The aim is to find the volume per atom at which As (bcc) attains a pressure of -3.6 GPa (tolerance 0.7 GPa). Calculations with BLYP in VASP 6.6.1 are used to answer this. The runs were restricted to 18.554, 20.241, 21.083, 21.928 and 22.771 Å³, and no other settings can be evaluated.

At 21.083 Å³, the initial calculation yields 0.2 GPa.

At this stage the result is too high. It is known that a smaller volume means a higher pressure. The search therefore moves to 21.928 Å³, where the value is -2.2 GPa.

A linear estimate from the last two results places the target near 22.42 Å³. At 22.771 Å³, the closest setting available, the value is -4.0 GPa.

This meets the target within the tolerance. The search concludes after three runs.